# Finding the share of Ti replaced by Zr that gives TiSiO4 (P2) a target mean nearest-neighbour distance

At which share of Ti replaced by Zr does the mean nearest-neighbour distance of TiSiO4 (P2) reach 1.6895 Å, within 0.0020 Å? Calculations with PBE in VASP answer this. The available settings are 0, 33.3, 66.7 and 100 %, and no other values can be run.

We start at 0 %. The result is 1.6832 Å.

Next comes 66.7 %, which gives 1.6998 Å. It is chosen because the first run, made at the extreme setting, gave a value that was too low, so only settings on the opposite side are left to try.

The linear estimate from the last two runs is about 25 %. The closest setting we can use is 33.3 %, and there the result is 1.6898 Å.

The result at 33.3 %, 1.6898 Å, lies close enough to 1.6895 Å. The search ends here.